Target: a volume per atom of 14.30 Å³ for ZrSnPb2O6 (Pmm2), within 0.03 Å³. Parameter: biaxial strain in the (010) plane. Method: PET-OMAD-S in UPET. Settings other than 0, +1.2, +2.4 and +3.6 % cannot be run.

Run 1 at 0 % gives 14.06 Å³. Stretching a crystal usually gives it more volume, and the value so far is too low. The next run accordingly uses +2.4 % and yields 14.52 Å³. The linear estimate is +1.3 %. The next run is therefore at +1.2 %, and it gives 14.29 Å³. The deviation from the target is within the tolerance, which ends the search.